### Which of the crystals with the Heusler structure has the wanted maximum zone-centre phonon frequency without LO shift

The task was to find a crystal with a maximum zone-centre phonon frequency without LO shift of 263.6 cm⁻¹, within 10.0 cm⁻¹, among 10 crystals with the Heusler structure. Calculations used PBEsol in VASP 6.6.1, one crystal after another.

We started from earlier results. The table gives the volume per atom for each candidate.

| candidate | volume per atom (Å³) |
|---|---|
| InAg2Ge | 18.950 |
| Cu2PdSn | 14.476 |
| Sc2ZnGa | 17.998 |
| LiAl2Rh | 13.379 |
| CsK2Bi | 41.205 |
| TiTaMo2 | 15.841 |
| LiTiAg2 | 15.824 |
| HfAlCu2 | 14.425 |
| LaZnHg2 | 23.159 |
| LiIn2Bi | 26.130 |

Earlier results for crystals with the Heusler structure showed a pattern. Those with a larger volume per atom mostly had a lower maximum zone-centre phonon frequency without LO shift. This guided the choice. First came LiTiAg2. Its maximum zone-centre phonon frequency without LO shift was 372.8 cm⁻¹. This was too high. We picked LaZnHg2, with a larger volume per atom of 23.159 Å³. The result was 126.0 cm⁻¹. A straight line through the last two results put the target at a volume per atom of about 19.069 Å³. Of the crystals left, InAg2Ge came nearest, with 18.950 Å³. It gave 115.5 cm⁻¹. This time the rule of thumb failed. InAg2Ge was further from the target. So volume per atom was not all that counted, and we continued. Since the value is too low, the next candidate should have a smaller volume per atom. We take TiTaMo2, with 15.841 Å³, which gives 268.9 cm⁻¹. The crystal matched the target. We stopped here.